### Setting the volume per atom of NbAlPb2O6 (P4/mmm) by adjusting the biaxial strain in the (110) plane

This page records a search for the biaxial strain in the (110) plane at which the volume per atom of NbAlPb2O6 (P4/mmm) comes to 13.180 Å³, with a tolerance of 0.030 Å³. All runs use MACE-MPA-0 in MACE. We can run calculations at 0, +1.2, +2.4 and +3.6 % and at no other settings.

The first run, at 0 %, gives 12.806 Å³. The value so far is too low. Since stretching a crystal usually gives it more volume, the next run moves to +2.4 %, which gives 13.200 Å³. That is close enough to the target of 13.180 Å³, and the search stops after two runs. If we interpolate between the runs, exactly 13.180 Å³ corresponds to about +2.28 %.